This section searches 12 crystals that contain aluminium for one with an elastic constant C33 of 181.5 GPa, within 10.0 GPa, calculating one candidate at a time with MACE-MPA-0 in MACE 0.3.16. The table below lists the formation energy of each candidate, taken from earlier calculations.

```
candidate,formation energy (eV/atom)
ZrMn4Al8 (I4/mmm),-0.38
TiAlNiAg (P4mm),-0.29
Sc4AlGaAs6 (P3m1),-0.70
Al3GaO6 (R3),-2.87
AlGa5BiAs5 (P3m1),-0.29
Al3GaIn3P7 (R3m),-0.39
NbAlWC (P6_3mc),-0.30
LiAlAg2 (P4/mmm),-0.19
AlAgPbTe4 (I-4),-0.22
Zr3Al3Cu2Rh (P-62m),-0.60
LaAlO3 (R-3c),-3.47
Y2Al5In (I4/mmm),-0.39
```

Among crystals that contain aluminium, a higher formation energy has mostly gone with a lower elastic constant C33 in earlier results, and the search uses this as a guide.

The search begins with NbAlWC, which gives 254.1 GPa. With the value above the target, AlAgPbTe4 is tried next for its higher formation energy of -0.22 eV/atom. The result is 31.6 GPa. With the value below the target, TiAlNiAg is tried next for its lower formation energy of -0.29 eV/atom. The result is 188.5 GPa. That is close enough to 181.5 GPa, so the search stops after three runs.